To find a formation energy of -0.556 eV/atom within 0.100 eV/atom among 11 crystals of space group R3, we calculated the candidates one at a time with PBE in VASP 6.6.1. The mean atomic mass is already known for every candidate and is listed below.

```
candidate   mean atomic mass (u)
AlGa5P6                    46.79
CdCuGe2O6                  41.72
HfTiMn2O6                  43.22
FeCo3Si3Ge                 48.69
MgSn2PbO6                  56.49
SrSc2SnO6                  39.22
Al7In2Ni6                  51.38
VAl3O6                     22.79
LuScAlInO6                 45.77
Ta3W4                     182.60
YMnO3                      38.37
```

For crystals of space group R3, earlier results point to a rule: a higher mean atomic mass usually means a higher formation energy. That guides the choice of candidates.

Starting with Ta3W4, we get -0.062 eV/atom. The result is above the target, so the next candidate should have a lower mean atomic mass. Al7In2Ni6, with 51.38 u, comes out at -0.493 eV/atom. So this is the crystal we were looking for.